For Si5Sn (P3m1), we search for the biaxial strain in the (0001) plane that brings the density to 3.175 g/cm³, accepting any result within 0.010 g/cm³. All runs use PBEsol in VASP 6.6.1. Runs are available at -2.4, -1.2, 0, +1.2 and +2.4 % and at no other settings.

Starting at 0 %, we get a result of 3.232 g/cm³.

The value obtained so far is too high. Since stretching a crystal usually lowers its density, the next run uses +2.4 %, which gives 3.113 g/cm³.

A straight line through the last two runs reaches the target at about +1.1 %. The nearest available setting is +1.2 %, which gives 3.171 g/cm³.

That is within the tolerance, and the search stops here, after three runs in total.